## A target formation energy among crystals of three elements

To find a crystal with a formation energy of -0.6306 eV/atom, within 0.1000 eV/atom, among 15 crystals of three elements, we calculate the formation energy of the candidates one by one, with PBEsol in CP2K. For each candidate the volume per atom is known from earlier calculations, and the values are as follows.

```
candidate          volume per atom (Å³)
AlW2C (P6_3/mmc)                 13.068
Ta3WO8 (Cmmm)                    11.354
Sc4ZnPt (C2/m)                   20.082
TiTaGe2 (Pmmm)                   16.137
Pd2SiGe (Pmn2_1)                 15.473
Co2IrSi6 (P-3m1)                 13.474
ZnSnSe2 (R-3m)                   22.677
LaIrPb3 (I4mm)                   28.123
LaYO3 (P3m1)                     14.835
Sc2NiPd (Heusler)                16.395
HfCrN2 (P-6)                     10.605
TaVC2 (P4/mmm)                    9.959
GaIn3O6 (R3)                     12.137
GeSn3Pb4 (Cm)                    38.369
Sc6RhTe2 (P-62m)                 21.467
```

For crystals of three elements, earlier results suggest that where the volume per atom is larger, the formation energy is mostly higher as well. That points us toward the next candidate.

1. We start with AlW2C, which gives -0.0245 eV/atom.
2. Too high. The next candidate, TaVC2, has a smaller volume per atom of 9.959 Å³ and gives -0.5902 eV/atom.

The search is complete after two runs, since this crystal meets the requirement.